The aim is the biaxial strain in the (001) plane at which AlGa4In3As8 (Pm) has a density of 5.090 g/cm³, within 0.010 g/cm³. Runs with PBE in VASP are used to find it. The available settings are limited to -2, -1, 0, +1 and +2 %.

Starting at 0 % gives a value of 5.017 g/cm³. So far the value was too low. The next setting, -1 %, lies on the side indicated by the fact that stretching a crystal usually lowers its density. Its result was 5.089 g/cm³. This lies within the tolerance of the target, so the search ends.